Which of 11 crystals that contain aluminium has a formation energy of -0.928 eV/atom, give or take 0.100 eV/atom? To answer this, we calculate the formation energy of one candidate after another, using MACE-MPA-0 in MACE 0.3.16. The following table shows the volume per atom for each candidate, as obtained in earlier calculations.

| candidate | structure | volume per atom (Å³) |
|---|---|---|
| La2AlGaO6 | R-3 | 11.64 |
| YScAl2O6 | P3m1 | 10.93 |
| Al2Ga3As4N | R3m | 21.30 |
| NbAlCo2 | P4/mmm | 13.03 |
| AlGa3Sb2As2 | R3m | 26.78 |
| Al3PN2 | P3m1 | 13.55 |
| Al2Ga6SbAs7 | P3m1 | 24.32 |
| AlCoCuRu | F-43m | 12.65 |
| Al2GaCu2 | P3m1 | 14.97 |
| Al2PtIr | P4/mmm | 14.22 |
| YAl2 | cubic Laves | 20.37 |

For crystals that contain aluminium, earlier results suggest that a larger volume per atom mostly goes with a higher formation energy. This trend helps us decide which candidate to try next.

The calculation for Al2Ga6SbAs7, our first candidate, yields -0.346 eV/atom.

The result lies above the target. Following the rule of thumb, we pick a crystal whose volume per atom is smaller, namely YAl2 (20.37 Å³), and obtain -0.532 eV/atom.

A straight line through the last two results puts the target at a volume per atom of about 11.96 Å³. Nearest remaining: La2AlGaO6 (11.64 Å³), which gives -3.149 eV/atom.

Too low. A crystal with a larger volume per atom should bring us closer, so we try Al2PtIr with 14.22 Å³, which gives -0.940 eV/atom.

With this result the search is over, because this crystal is the one being sought.